### Finding the pressure at which InAgAu2Sn (P3m1) reaches a given lattice parameter a

At what pressure does the lattice parameter a of InAgAu2Sn (P3m1) reach 4.568 Å, to within 0.004 Å? We answer this with calculations using PBE in VASP. The setting cannot be varied freely here, because results can be obtained at 0, 2, 4 and 6 GPa and at no other values.

The first run, at 0 GPa, gives 4.617 Å.

At this stage the value is too high. It is known that pressure usually shortens the lattice parameters, and so the setting 4 GPa should bring the value closer to the target. The run gives 4.567 Å.

This falls within the tolerance, and with it the search ends after two runs in all.

Interpolation between the calculated points puts the setting for exactly 4.568 Å at roughly 3.92 GPa.